### Search over biaxial strain in the (0001) plane for a set volume per atom of ZnO (wurtzite)

Target: a volume per atom of 12.057 Å³ for ZnO (wurtzite), within 0.010 Å³. To get there, the biaxial strain in the (0001) plane is changed and each run is calculated in SevenNet 0.13.0 with SevenNet-l3i5+D3(BJ). Runs can be done only at -2.4, -1.6, -0.8 and 0 %.

Starting at -2.4 %, the calculation gives 11.858 Å³. Stretching a crystal usually gives it more volume. With the value too low, that points to -0.8 % as the next setting. Result: 12.058 Å³. Close enough to 12.057 Å³. Stopped after two runs. Exactly 12.057 Å³ lies at about -0.808 % by interpolation between runs.